This page records a search among 10 crystals that contain yttrium for a density of states near the Fermi level of 0.147 states/eV per atom (tolerance 0.010 states/eV per atom). Each candidate was calculated individually with LAK as implemented in VASP. Before these calculations, all structures were relaxed with r2SCAN. The table below lists the mean atomic mass of each candidate, which is already known.

<table>
<tr><th>candidate</th><th>structure</th><th>mean atomic mass (u)</th></tr>
<tr><td>YGa3</td><td>Cu3Au type</td><td>74.5</td></tr>
<tr><td>SrYFe2O5</td><td>P4/mmm</td><td>40.9</td></tr>
<tr><td>YAl2</td><td>cubic Laves</td><td>47.6</td></tr>
<tr><td>YInPt</td><td>P-62m</td><td>132.9</td></tr>
<tr><td>LuYTl6</td><td>P4/mmm</td><td>186.3</td></tr>
<tr><td>YAl2Si2</td><td>P-3m1</td><td>39.8</td></tr>
<tr><td>Y2GeO4</td><td>I4/mmm</td><td>44.9</td></tr>
<tr><td>Y2GaInAs4</td><td>P4/mmm</td><td>82.8</td></tr>
<tr><td>YPd2Sb2</td><td>P4/nmm</td><td>109.1</td></tr>
<tr><td>YMgPt</td><td>P-62m</td><td>102.8</td></tr>
</table>

Among crystals that contain yttrium, a higher mean atomic mass has in earlier results mostly gone together with a higher density of states near the Fermi level, and the search makes use of this.

1. The search begins with YInPt, which gives 0.637 states/eV per atom.
2. The value lies above the target. SrYFe2O5, whose mean atomic mass is lower at 40.9 u, is therefore calculated next and gives 0.147 states/eV per atom.

Since the value is within the tolerance, this crystal is identified as the one sought, and no further candidates need to be examined.